### Screening crystals that contain selenium by minimum direct gap

We search 14 crystals that contain selenium for one with a minimum direct gap of 2.6 eV, within 0.1 eV. Each candidate is calculated in turn with LAK in VASP. All calculations start from structures relaxed with r2SCAN. The known mean atomic mass of each candidate is given in the following table.

| candidate | mean atomic mass (u) |
|---|---|
| SnSe2O6 (Pa-3) | 41 |
| Zr3HfSe8 (Amm2) | 90 |
| GaIn3Te2Se2 (F222) | 103 |
| Sn2Se3S (R-3m) | 84 |
| HfTi3Se8 (P-43m) | 79 |
| InPbAsSe (R3m) | 119 |
| Ge2Se3S (C2) | 69 |
| SnPb2Se3 (I4/mmm) | 128 |
| ZnCd7Se8 (P3m1) | 93 |
| In3AgP2Se2 (P-4m2) | 84 |
| In4TeSe2S (Fmm2) | 97 |
| Mg3Se2S (P-3m1) | 44 |
| MgCd7Se8 (P3m1) | 90 |
| In2Se2S (Cm) | 84 |

Among crystals that contain selenium, a higher mean atomic mass has in earlier results mostly gone with a smaller minimum direct gap, and we use this to pick the next candidate. For SnSe2O6, the first candidate, the minimum direct gap is 4.2 eV. This is too high, so we go to a crystal with a higher mean atomic mass: Ge2Se3S, whose mean atomic mass is 69 u. It gives 2.6 eV. This crystal is the one we were looking for.